### The maximum gap near the Fermi level of chlorine-doped crystals: a targeted search

Calculations with LDA in VASP are used to identify which of 16 chlorine-doped crystals has a maximum gap near the Fermi level of 2.1 eV, within 0.1 eV. The candidates are treated one at a time. Earlier calculations provide the change in volume per atom for each candidate, as given in the following table.

| candidate | crystal structure | defect | change in volume (%) |
|---|---|---|---|
| Zn2CdSe3 | P3m1 | Cl-doped, cell of 24 atoms | 0.867 |
| ZnS | R3m | Cl-doped, cell of 24 atoms | 2.371 |
| La3YO6 | P3m1 | Cl-doped, cell of 30 atoms | 3.182 |
| MgSiO3 | C2/m | Cl-doped, cell of 30 atoms | 6.427 |
| Sn4SeS7 | R3m | Cl-doped, cell of 24 atoms | 0.206 |
| ZrHfTi2O8 | Cmm2 | Cl-doped, cell of 24 atoms | 4.552 |
| IrSbS | Pmn2_1 | Cl-doped, cell of 24 atoms | 1.466 |
| Zn4SeS3 | P3m1 | Cl-doped, cell of 32 atoms | 1.738 |
| Si2N2O | Cmc2_1 | Cl-doped, cell of 30 atoms | 3.651 |
| MgZnCd4Se6 | Pm | Cl-doped, cell of 24 atoms | 1.155 |
| Mg4Se3S | R3m | Cl-doped, cell of 32 atoms | 0.178 |
| Ba2SrSn3O9 | P-3m1 | Cl-doped, cell of 30 atoms | 5.984 |
| Na2SiO3 | Cmc2_1 | Cl-doped, cell of 36 atoms | 6.818 |
| ZnCdSeS | R3m | Cl-doped, cell of 28 atoms | 1.556 |
| Ta2O5 | Cmmm | Cl-doped, cell of 28 atoms | 2.491 |
| CsAlO2 | Fd-3m | Cl-doped, cell of 32 atoms | 4.691 |

The choice is guided by earlier results for chlorine-doped crystals, in which those with a larger change in volume per atom mostly also have a larger maximum gap near the Fermi level. The first candidate is Cl-doped La3YO6, whose maximum gap near the Fermi level comes out as 3.4 eV. As the value exceeds the target, the next candidate is chosen with a smaller change in volume per atom. This is Cl-doped MgZnCd4Se6 (1.155 %), which yields 0.7 eV. A straight line through the last two results puts the target at a change in volume per atom of about 2.206 %. Of those left, Cl-doped ZnS comes nearest (2.371 %), and it gives 2.0 eV. This identifies the crystal sought, after three runs.